Calculations with PBEsol, run in the unnamed plane-wave code, are used to find the isotropic strain that gives SiO2 (rutile) a band gap of 4.5 eV within 0.1 eV. Runs can be carried out at the following settings only: 0, +0.6, +1.2, +1.8, +2.4 and +3 %.

At +0.6 %, the first calculation yields 5.1 eV.
The value is too high, but a single run does not indicate the direction. A second run at +1.2 % gives 4.8 eV.
From a straight line through the last two points, about +1.80 % is expected to meet the target. The nearest setting is +1.8 %, and it gives 4.5 eV.
The target is 4.5 eV, and this result falls within the tolerance. The search ends after three runs.